This search covers 11 crystals that contain chromium. We seek a formation energy of -1.377 eV/atom within 0.060 eV/atom. Each candidate is calculated in turn with PBE in CP2K. The table lists the mean atomic mass of each candidate, which is already known.

| candidate | structure | mean atomic mass (u) |
|---|---|---|
| KCrP2O7 | C2 | 24.09 |
| HfCr3N4 | Pm-3m | 48.81 |
| CrWO6 | Cmm2 | 41.48 |
| CrAgS2 | R3m | 56.00 |
| TaCrCN | R3m | 64.74 |
| Cr2Te3 | R-3 | 97.36 |
| K3CrAgSeO8 | P3m1 | 34.58 |
| Ta2CrN3 | P-62m | 75.99 |
| NbCrO4 | I4_1md | 34.82 |
| CrWO6 | P4/mmm | 41.48 |
| Cr2BiAsO6 | R3 | 48.39 |

Earlier results for crystals that contain chromium show that a higher mean atomic mass mostly goes with a higher formation energy. This guides the choice.

The first candidate is TaCrCN. Its formation energy comes out at -0.620 eV/atom. Since the value is too high, we try CrWO6 (Cmm2). Its mean atomic mass of 41.48 u is lower. The result is -1.814 eV/atom. The last two results suggest, by a linear estimate, a mean atomic mass of about 49.99 u. HfCr3N4 is closest among those left, at 48.81 u. It yields -0.901 eV/atom. Linear estimate: a mean atomic mass of about 44.99 u. Nearest remaining candidate: Cr2BiAsO6, at 48.39 u. Result: -1.411 eV/atom. This crystal is the one sought, and the search stops.